At which strain along the line at right angles to a shortest lattice vector under uniaxial stress does the electron affinity of CaCl2 (single layer) reach 2.579 eV, within 0.008 eV? Calculations with PBEsol in GPAW answer this. Runs are possible only at -3, -1.5, 0, +1.5 and +3 %.

The first run is at 0 % and gives 2.466 eV. The result lies below the target. The direction is not yet known from a single run. A second run at -1.5 % gives 2.519 eV.

A linear estimate from the last two runs puts the target at about -3.2 %. The closest setting on offer is -3 %. It gives 2.576 eV. This is within the tolerance. The search ends.